**Screening crystals that contain niobium by maximum zone-centre phonon frequency without LO shift**

Find one of 11 crystals that contain niobium whose maximum zone-centre phonon frequency without LO shift is 597.5 cm⁻¹, within 10.0 cm⁻¹. You compute the candidates one after another using MACE-MPA-0 in MACE 0.3.16. The table below lists the mean nearest-neighbour distance of each candidate, taken from earlier calculations.

| candidate | structure | mean nearest-neighbour distance (Å) |
|---|---|---|
| Ti3NbN4 | Cmmm | 2.12 |
| TaNb4N5 | Amm2 | 2.23 |
| Zr2Ta5NbSi4 | Cmm2 | 2.65 |
| MgNb2S4 | Pnnm | 2.49 |
| Ti4NbN5 | I4/mmm | 2.09 |
| HfNb5N6 | C2/m | 2.20 |
| Sr4NbRhO8 | C2/m | 2.15 |
| HfNb2CN2 | P3m1 | 2.23 |
| TaNb3P4 | C2 | 2.51 |
| Ta2NbN3 | Imm2 | 2.06 |
| NbCu | WC type | 2.81 |

Past results for crystals that contain niobium guide the search. In these crystals a larger mean nearest-neighbour distance mostly means a lower maximum zone-centre phonon frequency without LO shift.

The search begins with Sr4NbRhO8. The calculation yields a maximum zone-centre phonon frequency without LO shift of 735.3 cm⁻¹.

To bring the value down, you take MgNb2S4, with a larger mean nearest-neighbour distance (2.49 Å), and obtain 394.9 cm⁻¹.

Too low, so you choose HfNb5N6, whose mean nearest-neighbour distance is smaller at 2.20 Å. The calculation gives 586.8 cm⁻¹.

None of the untried candidates has a mean nearest-neighbour distance between 2.15 Å and 2.20 Å, the range that the results and the search rule point to. The search therefore ends without a match after three runs. The closest value comes from HfNb5N6: 586.8 cm⁻¹.